### Matching a required maximum zone-centre phonon frequency without LO shift within crystals that contain cadmium

The search covers 10 crystals that contain cadmium. Maximum zone-centre phonon frequency without LO shift is calculated successively with rVV10 in VASP until a value within 10.0 cm⁻¹ of 139.7 cm⁻¹ is found. Table: mean nearest-neighbour distance per candidate, from earlier calculations.

| candidate | structure | mean nearest-neighbour distance (Å) |
|---|---|---|
| CdCl2 | R-3m | 2.683 |
| CdPbSe2 | P4/mmm | 3.018 |
| CdNiCl4 | C2/m | 2.480 |
| CdGeSe2 | P4/mmm | 2.881 |
| CdS | zinc blende | 2.575 |
| CdZnS2 | P-6m2 | 2.406 |
| CdSnO2 | P4mm | 2.254 |
| CdCoSe2 | P-4m2 | 2.646 |
| Al2Cd2Se5 | P-3m1 | 2.540 |
| CdSnSe2 | P4/mmm | 2.974 |

Among crystals that contain cadmium, a larger mean nearest-neighbour distance has mostly gone with a lower maximum zone-centre phonon frequency without LO shift in earlier results, and the search uses this. The first candidate is CdCl2. Its maximum zone-centre phonon frequency without LO shift is 224.9 cm⁻¹. Above target. A candidate with a larger mean nearest-neighbour distance is taken: CdGeSe2, mean nearest-neighbour distance = 2.881 Å, giving 141.8 cm⁻¹. This crystal is the one that was looked for.